## The biaxial strain in the (001) plane at which GaAl3N4 (Pm) reaches a target minimum direct gap

At which biaxial strain in the (001) plane does the minimum direct gap of GaAl3N4 (Pm) reach 4.52 eV, within 0.02 eV? This is answered by calculations with HSE06@PBE in GPAW. Lattice and atomic positions were taken from an earlier relaxation carried out with PBEsol. Calculations are available only at the following settings: 0, +0.75, +1.5 and +2.25 %.

The first run, at +1.5 %, gives 4.68 eV. The value lies above the target, and a single point does not tell the direction, so we try +0.75 % next and obtain 4.82 eV. Assuming a straight-line dependence through the last two runs, the target would be met at about +2.36 %. At +2.25 %, the nearest available setting, the result is 4.52 eV. The deviation from the target is now within the tolerance. The search therefore ends after three runs.